Using MACE with MACE-MPA-0, runs at several settings were made to find the biaxial strain in the (11-20) plane at which the volume per atom of VBC (P-6m2) is 7.658 Å³, within 0.020 Å³. Only the settings -1.2, 0, +1.2 and +2.4 % were available for the runs.

The first run, at 0 %, gives 7.430 Å³. It is known that stretching a crystal usually gives it more volume. As the current value was too low, this pointed towards +1.2 %, and that run returned 7.544 Å³.

According to a straight line through the last two points, the target lies at about +2.4 %. The nearest setting that can be used is +2.4 %, which gives 7.661 Å³. This is close enough to the target of 7.658 Å³, so the search ended after three runs.

To give a complete picture, the runs are set out below in the same order in which they were made.

```
strain (%)  volume per atom (Å³)
0                          7.430
1.2                        7.544
2.4                        7.661
```